**Finding the strain along [0001] under uniaxial stress that gives TaNbC2 (R-3m) a chosen density**

We ask at which strain along [0001] under uniaxial stress the density of TaNbC2 (R-3m) reaches 10.935 g/cm³ within 0.006 g/cm³, and answer this with r2SCAN calculations in the unnamed plane-wave code. We compute this quantity only at 0, +0.75, +1.5 and +2.25 %.

A first calculation at 0 % gives 11.057 g/cm³. The value so far is too high. Since stretching a crystal usually lowers its density, the next run uses +1.5 %, which gives 10.977 g/cm³.

A straight line through the last two runs reaches the target at about +2.29 %. The nearest available setting, +2.25 %, gives 10.936 g/cm³. With this value inside the tolerance around the target of 10.935 g/cm³, the search concludes.